The thickness of a film with (0001) faces at which LiNbO3 (R-3) reaches a given minimum direct gap

This part of the data set asks at which thickness of a film with (0001) faces the minimum direct gap of LiNbO3 (R-3) reaches 4.089 eV, within 0.005 eV. The answer comes from calculations with PBEsol in Quantum ESPRESSO 7.5. Calculations exist at 4.7, 9.4, 14.2 and 18.9 Å. Settings in between were not run.

The first setting tried is 14.2 Å, and the result is 3.989 eV. The result lies below the target. To learn which way to go, a second run is made at 18.9 Å, giving 3.986 eV. Since the result moved away from the target, a run is made at 4.7 Å instead. It gives 4.092 eV. This is within the tolerance, and the search ends after three runs.